Which of 12 crystals that contain phosphorus has a density of 5.014 g/cm³, within 0.100 g/cm³? We answer this by calculating the density with PBEsol in VASP, one candidate after the other. To guide the choice, here is the mean atomic mass of every candidate, known before the search.

| candidate | structure | mean atomic mass (u) |
|---|---|---|
| Al5B2P7 | R3m | 26.67 |
| AlB3P4 | P-43m | 22.91 |
| Al2In2As3P | Cm | 67.42 |
| Al2GaIn2P5 | Cm | 50.82 |
| Al2In4P3N3 | P3m1 | 54.02 |
| AlGa3As3P | R3m | 61.49 |
| Al4SbAsP2 | P-42m | 45.82 |
| AlGa2In5P8 | Pm | 61.77 |
| Ga5AsP4 | I-4 | 54.74 |
| K4BeP2 | R-3m | 32.48 |
| Al2In5As6P | Imm2 | 79.18 |
| K2Mg2SbP | Imma | 46.59 |

Among crystals that contain phosphorus, a higher mean atomic mass has mostly gone with a higher density in earlier results, and the search uses this to choose the next candidate.

The search begins with AlGa2In5P8, whose density is 4.390 g/cm³. The result is below the target. We move to a crystal with a higher mean atomic mass, Al2In2As3P at 67.42 u, and obtain 4.536 g/cm³. The target lies above this result, so the search continues with Al2In5As6P, which has a higher mean atomic mass of 79.18 u. It yields 5.018 g/cm³. Its result is within the tolerance, so the search stops here with this crystal as the answer.